The task is to find the pressure at which the volume per atom of Mg (hcp) reaches 21.091 Å³, within 0.100 Å³. We answer this with revTPSS calculations in VASP 6.6.1. Calculations are limited to this set: 0, 1.5, 3 and 6 GPa.

Starting at 0 GPa, we obtain 22.639 Å³. We know that pressure lowers the volume per atom. With the current value too high, that points towards 1.5 GPa, and the run there gives 21.825 Å³. A linear estimate from the last two runs points to about 2.9 GPa. We take 3 GPa, the closest available setting, and get 21.134 Å³. This value is close enough to the target, and we stop after three runs.